At which pressure does the mean nearest-neighbour distance of Ti2NbVO8 (C2/m) reach 1.9418 Å, within 0.0007 Å? Calculations with LDA in SIESTA should answer this. The available settings are 0, 1.5, 3 and 6 GPa, and no others.

Run one is at 0 GPa and yields 1.9439 Å.

So far the result is too high. We know that pressure usually brings the atoms closer together. That points to 1.5 GPa, which gives 1.9405 Å. This search comes up empty. The results for 0 GPa and 1.5 GPa, which are next to each other, bracket 1.9418 Å, but neither is within the tolerance. 1.5 GPa gets closest, at 1.9405 Å. A straight line between them crosses the target at roughly 0.9 GPa.